Which of 17 films with (100) faces that contain palladium has a surface energy of 0.98 J/m², within 0.04 J/m²? To find out, we run PBE calculations in GPAW, one candidate per run.

Earlier calculations have the mean nearest-neighbour distance for all the candidates, listed below.

```
candidate        crystal structure    film  mean nearest-neighbour distance (Å)
SrZnPdSi2(100)               I-4m2   6.4 Å                                2.590
BaPd2As2(100)               I4/mmm   6.8 Å                                2.688
PdRuGe2(100)                  P2_1   4.9 Å                                2.500
Pd2PbAs2(100)               P4/nmm   4.4 Å                                2.580
Pd2SiGe(100)                Pmn2_1   7.0 Å                                2.436
Na4PdPtAs4(100)               C2/m  13.6 Å                                2.724
PdSeS(100)                  Pca2_1   8.8 Å                                2.285
K2PdAs2(100)                  Cmcm   9.9 Å                                2.808
PdSi(100)                     Pnma   5.6 Å                                2.423
PdPtSi2(100)                Pmn2_1   3.5 Å                                2.436
Cs2PdI6(100)                I4/mmm  13.8 Å                                3.003
PdIrGe(100)                 P4/nmm   7.8 Å                                2.478
PdPtF8(100)                     C2  13.5 Å                                1.919
NiPdSiGe(100)               Pmn2_1   3.4 Å                                2.274
ZnAl4Pd(100)                  I422   9.3 Å                                2.541
NiPdGe2(100)                Pmn2_1   8.8 Å                                2.404
SrPd2As2(100)               P4/nmm   9.0 Å                                2.655
```

Going by earlier results for films with (100) faces that contain palladium, those whose mean nearest-neighbour distance is larger mostly have a surface energy that is lower. That steers the next pick. First up is NiPdGe2(100), at 1.21 J/m². The result exceeds the target, and the search turns to a larger mean nearest-neighbour distance. The choice is ZnAl4Pd(100), at 2.541 Å, which yields 1.00 J/m². So this is the crystal we were looking for.